## Search among crystals of space group P4/mmm that contain platinum for a given net spin moment per atom

Target: a net spin moment per atom of 2.1 μB, within 0.1 μB, among 12 crystals of space group P4/mmm that contain platinum. Candidates are run one by one with PBEsol in FLEUR MaX-R8.1.

For each candidate, the density of states near the Fermi level from earlier calculations is as follows.

```
candidate    DOS within 0.2 eV of the Fermi level (states/eV per atom)
FeNi6Pt                                                          1.228
FeCo6Pt                                                          1.161
Fe5Co2PdPt2                                                      0.736
MnCo3Pt2                                                         1.145
Co2NiPt                                                          1.035
CoNi6Pt                                                          1.431
MnFePt6                                                          0.806
Fe6CoPt                                                          0.637
Fe4CoPt5                                                         0.744
Cu2PtRh                                                          1.337
MnFe5Co2Pt2                                                      0.903
CoCu6Pt                                                          0.802
```

Earlier results for crystals of space group P4/mmm that contain platinum show that those with a higher density of states near the Fermi level mostly have a smaller net spin moment per atom. This guides the choice here.

First: CoNi6Pt, with a net spin moment per atom of 0.7 μB. Below the target. A lower density of states near the Fermi level is tried with MnFePt6 (0.806 states/eV per atom), which gives 1.1 μB. To bring the value up, Fe6CoPt follows, whose density of states near the Fermi level of 0.637 states/eV per atom is lower. Result: 2.3 μB. On a straight line through the last two points, the target lies near a density of states near the Fermi level of 0.665 states/eV per atom. Fe5Co2PdPt2 (0.736 states/eV per atom) is nearest and yields 1.8 μB. Outcome: no match. The results and the search rule set a window for density of states near the Fermi level from 0.637 states/eV per atom to 0.736 states/eV per atom. No untried candidate lies in the window. The closest result was 2.3 μB, for Fe6CoPt.